Goal: an isotopically pure lattice thermal conductivity at 300 K of 73.09 W/(m K) for MoS2 (P6_3/mmc), within 0.50 W/(m K), by tuning the strain along [1-100] under uniaxial stress. Calculations: rev-vdW-DF2 in VASP 6.6.1. I can only run the calculations at -3, -2, -1 and 0 %.

The first run, at -3 %, gives 75.84 W/(m K).

My starting point was already at the end of the range, and the result there was too high. That leaves only one direction to go, so the next run was -2 %, which gave 74.91 W/(m K).

Drawing a straight line through the last two points puts the target near 0.0 %. At 0 %, the nearest available, the result is 71.50 W/(m K).

A straight line through the last two runs reaches the target at about -0.9 %. The nearest setting available is -1 %, which gives 74.05 W/(m K).

The search ends here. 73.09 W/(m K) lies between what -1 % and 0 % give, and there is nothing available between them. Both results are outside tolerance. Closest: -1 %, 74.05 W/(m K). Linear estimate for the target: about -0.6 %.

I list every run so far below, in the order in which it was made.

```
strain (%)  lattice thermal conductivity at 300 K, single isotopes (W/(m K))
-3                                                                     75.84
-2                                                                     74.91
0                                                                      71.50
-1                                                                     74.05
```